This search concerns WC (WC type): which pressure gives a lattice parameter a of 2.882 Å, within 0.001 Å? Each run is a PBEsol calculation in the unnamed plane-wave code. Only the settings 0, 2.5, 5 and 7.5 GPa are available, so the search is limited to these values.

We start at 5 GPa and get 2.886 Å.

So far the result is too high. We know that pressure usually shortens the lattice parameters, so the next run uses 7.5 GPa. It gives 2.880 Å.

Neither 5 GPa nor 7.5 GPa gives a result within the tolerance, although the target of 2.882 Å lies between them and they are neighbours. The better of the two is 7.5 GPa with 2.880 Å. A straight line through both results crosses the target near 6.7 GPa.